The goal is the share of P replaced by C at which TaP (WC type) has a density of 12.83 g/cm³, to within 0.10 g/cm³. Runs use PBEsol in the unnamed code. Settings available for runs: 0, 33.3, 66.7 and 100 %. Intermediate values are not covered.

A first run at 0 % yields 11.37 g/cm³.

33.3 % is tried next and gives 12.05 g/cm³. It was the only direction left, because the first run used an extreme setting and its value was too low.

The last two runs, joined by a straight line, point to about 71 %. The closest setting we can use is 66.7 %, giving 12.89 g/cm³.

This matches the target of 12.83 g/cm³ within tolerance. The search stops after three runs.